Suppose we need the band gap of MgZnSi2N4 (P2_1) to be 3.69 eV, within 0.01 eV. Calculations with PBEsol in VASP tell us which strain along [100] under uniaxial stress achieves this. Calculations are available only at the following settings: -0.8, 0, +0.8 and +1.6 %.

We begin at 0 % and obtain 3.66 eV. The value is below the target, but a single run does not show the direction, so we try +1.6 % next and obtain 3.58 eV. A straight line through the last two runs reaches the target at about −0.60 %. The nearest available setting is −0.8 %, which gives 3.69 eV. With 3.69 eV at −0.8 %, the target of 3.69 eV is met, and the search ends after three runs.